## Setting the volume per atom of Y2O3 (R-3c) through the biaxial strain in the (0001) plane

The aim here is to find the biaxial strain in the (0001) plane at which Y2O3 (R-3c) has a volume per atom of 14.99 Å³, within 0.02 Å³, using PBE calculations in VASP. Calculations can be carried out only at -1.5, -0.75, 0, +0.75 and +1.5 %, so any answer is restricted to these settings.

At -0.75 %, the initial run yields 14.66 Å³.

Because stretching a crystal usually gives it more volume and the current value is too low, the workflow selects +0.75 % as the next setting. It returns 14.88 Å³.

The last two runs, joined by a straight line, point to about +1.50 %. Running at the nearest available setting, +1.5 %, gives 15.00 Å³.

That is within the tolerance of the target value, and no further runs are needed.